It is to be determined at which share of K replaced by Na the mean nearest-neighbour distance of K3SbO4 (P2/c) is 2.114 Å, with a tolerance of 0.006 Å. MACE-MPA-0+D3(BJ) calculations in MACE 0.3.16 are used for this. Calculations can be carried out only at the following settings: 0, 16.7, 50, 83.3 and 100 %.

A first run was made at 50 %, giving 2.180 Å.

As the value is too high and the direction could not yet be judged, a second run was carried out at 83.3 %. A value of 2.138 Å was obtained.

Since the last step moved in the right direction but fell short, a run further on, at 100 %, was made and gave 2.113 Å.

This agrees with the target of 2.114 Å within the tolerance. The search is therefore completed, after three runs.